### The shear modulus of crystals that contain hafnium: locating a match

We search among 12 crystals that contain hafnium for one with a shear modulus of 62.23 GPa within 4.00 GPa, computing one candidate after the other with PET-MAD-S 1.6 in UPET 0.3.1.

From earlier calculations we already know the formation energy of every candidate. The table collects these values.

```
candidate	structure	formation energy (eV/atom)
HfRuTe	half-Heusler	-0.6771
HfTi2MoN4	P3m1	-1.5066
HfSiC2	R3m	-0.1352
Hf2MoN3	P-3m1	-1.3980
ScZr2HfCu4Si8	I4mm	-0.5011
HfSiGe	Fdd2	-0.4429
KHfPBr2	P-6m2	-1.4338
Hf5CN4	R-3m	-1.7833
HfTi3Si8	C222	-0.4965
HfVSi2	Pmmm	-0.2868
Zr2HfCN2	Imm2	-1.7290
Hf3TiN4	Cmmm	-1.9222
```

For crystals that contain hafnium, earlier results link a higher formation energy mostly to a lower shear modulus. We pick candidates with this in mind.

First we compute HfTi2MoN4 and find a shear modulus of 178.11 GPa.

We need a higher formation energy and take HfSiC2, with -0.1352 eV/atom. It returns 62.65 GPa.

With this the target 62.23 GPa is reached, and this crystal is our answer. The search uses two runs.